The goal was to identify which of 11 crystals that contain nitrogen has a band gap of 3.0 eV to within 0.2 eV. For this purpose, the band gap was calculated with G0W0@PBEsol in VASP 6.6.1, one candidate after another. Structural relaxation had been carried out separately with PBE before the properties were computed. For all candidates, the mean atomic mass is available in advance and is summarized below.

| candidate | structure | mean atomic mass (u) |
|---|---|---|
| YAlN2 | P4/mmm | 36 |
| GaInN2 | P3m1 | 53 |
| InBN2 | P-4m2 | 38 |
| YScInN3 | P3m1 | 48 |
| ZnSiN2 | R3m | 30 |
| ScGaN2 | P3m1 | 36 |
| ScAlGaN3 | Imm2 | 31 |
| Al3BN4 | P-43m | 18 |
| InAlN2 | R3m | 42 |
| AlBN2 | P3m1 | 16 |
| Y2ScInN4 | I-4m2 | 49 |

Earlier results for crystals that contain nitrogen link a higher mean atomic mass to a smaller band gap in most cases, and this tendency served as a guide in choosing among them. The initial calculation, for InAlN2, gives 1.6 eV. The value falls short of the target, and we therefore selected ScAlGaN3, whose mean atomic mass of 31 u is lower. Its calculation gives 3.0 eV. This candidate is accordingly the crystal in question, which brought the search to an end.